Screening crystals of space group Pmn2_1 that contain phosphorus for a target formation energy

Which of 10 crystals of space group Pmn2_1 that contain phosphorus has a formation energy of −0.360 eV/atom, within 0.030 eV/atom? We calculate the formation energy for one candidate at a time with PET-MAD-S 1.6 in UPET.

The mean atomic mass is already known for each candidate:

| candidate | mean atomic mass (u) |
|---|---|
| In2SbP | 95.6 |
| Zr2AlP | 60.1 |
| IrPS | 85.1 |
| LiBiPCl | 70.6 |
| GaInAsP | 72.6 |
| OsBiP | 143.4 |
| Ga2InSbAsP | 80.3 |
| In3AsP2 | 80.2 |
| Ru2AsP | 77.0 |
| OsSbP | 114.3 |

Among crystals of space group Pmn2_1 that contain phosphorus, a higher mean atomic mass mostly goes with a higher formation energy. Earlier results show this, and the search uses it.

We start with Ru2AsP. It gives −0.448 eV/atom.

This falls short. The next candidate, Ga2InSbAsP, has a higher mean atomic mass of 80.3 u. Its result is −0.323 eV/atom.

The result is above the target. Next is In3AsP2, whose mean atomic mass is lower, at 80.2 u. It gives −0.374 eV/atom.

This is the one that was looked for. The search stops after three runs.